Using VASP 6.6.1 with PBE, we screen 9 crystals with the wurtzite structure one by one for an effective hole mass of 1.03 mₑ within 0.03 mₑ. The band gap of each candidate is known from earlier calculations, as listed below.

| candidate | band gap (eV) |
|---|---|
| ZnS | 2.1 |
| SiC | 2.3 |
| MgTe | 2.4 |
| ZnSe | 1.2 |
| ZnO | 0.7 |
| SnC | 0.8 |
| BeO | 7.4 |
| CdSe | 0.5 |
| CuCl | 0.6 |

Among crystals with the wurtzite structure, a larger band gap has mostly gone with a larger effective hole mass in earlier results, and this guides the search. We start with MgTe, whose effective hole mass comes out as 0.46 mₑ. The result falls short of the target. Next is BeO, with a larger band gap of 7.4 eV, which yields 1.04 mₑ. This crystal meets the target of 1.03 mₑ, ending the search after two runs.